The biaxial strain in the (001) plane is varied until the maximum zone-centre phonon frequency without LO shift of C (diamond) lies within 3.00 cm⁻¹ of 1296.00 cm⁻¹. The maximum zone-centre phonon frequency without LO shift is obtained with PBE in VASP. Only the settings -1.5, -1, -0.5 and 0 % are available for calculation.

A first calculation at 0 % gives 1290.63 cm⁻¹. At the starting setting, which lies at one end of the range, the value came out too low. All remaining candidates lie on one side of this setting. Of these, -0.5 % was run next. Its result is 1303.54 cm⁻¹. Between -0.5 % and 0 % there is no further setting to try. The results for these two settings enclose the target of 1296.00 cm⁻¹. Neither is close enough to it. The best available choice is 0 %, which gives 1290.63 cm⁻¹. A linear estimate puts the target at about -0.21 %.